Which of 10 crystals of four elements has a longitudinal speed of sound of 5.3 km/s, within 0.2 km/s? Calculations with PBE in Quantum ESPRESSO 7.5 answer this, one candidate at a time.

What is known in advance is the mean atomic mass of each candidate, set out below.

```
candidate    structure  mean atomic mass (u)
CsRbClF           P4mm                    68
Zr4Co4Bi3Sb      P-43m                   112
Sr6SnPbO2        Fm-3m                    88
Al2GaInSb4       P-4m2                    91
CsRbHfCl6        F-43m                    68
YSc2In2N5         Immm                    48
Na2TaNbO6        Fm-3m                    42
NaLiSc2F8         P2/m                    23
SrCa2SbN        P4/mmm                    61
Al4SbAsP2          R3m                    46
```

Earlier results for crystals of four elements show that those with a higher mean atomic mass mostly have a lower longitudinal speed of sound. This guides the choice among the candidates.

We begin with Zr4Co4Bi3Sb, for which the calculation gives 4.8 km/s.

This is too low, so a crystal with a lower mean atomic mass comes next: Al2GaInSb4, whose mean atomic mass is 91 u. It gives 4.1 km/s.

That Al2GaInSb4 moves the result away from the target runs against the rule of thumb and indicates that more than the mean atomic mass is involved. The search continues from here. As the last result is too low, we move to CsRbHfCl6, whose mean atomic mass is lower at 68 u, and obtain 2.1 km/s.

The result for CsRbHfCl6 departs from the target, against the rule of thumb, which makes clear that the mean atomic mass is not all that counts. The search proceeds nonetheless. Being too low, this points towards a lower mean atomic mass. The candidate NaLiSc2F8, with a mean atomic mass of 23 u, gives 5.3 km/s.

That agrees with 5.3 km/s within the tolerance, so this crystal is the one we were looking for.